# Search among crystals of space group P2_13 for a crystal with a prescribed density of states near the Fermi level

Among 13 crystals of space group P2_13, one with a density of states near the Fermi level of 0.40 states/eV per atom, within 0.03 states/eV per atom, was sought. The density of states near the Fermi level was calculated for one candidate at a time with GPAW 26.7.0 at the PBEsol level.

The table below gives the previously known mean atomic mass of each candidate.

```
candidate  mean atomic mass (u)
AlFe                      41.41
PtGe                     133.86
ReSi                     107.15
CrGe                      62.31
CrSi                      40.04
MnGa                      62.33
GaPt                     132.40
ZnPt                     130.23
NiSi                      43.39
RhGe                      87.77
NiGe                      65.66
HfSn                     148.60
PdSi                      67.25
```

Among crystals of space group P2_13, a higher mean atomic mass has mostly been found together with a lower density of states near the Fermi level in earlier results. The choice of the next candidate is guided by this.

The search was started with PtGe. Its density of states near the Fermi level was found to be 0.31 states/eV per atom.

A result below the target was obtained, so ZnPt was selected, having a lower mean atomic mass of 130.23 u. The calculation gave 0.40 states/eV per atom.

This crystal meets the tolerance and is recorded as the result of the search, which required two runs.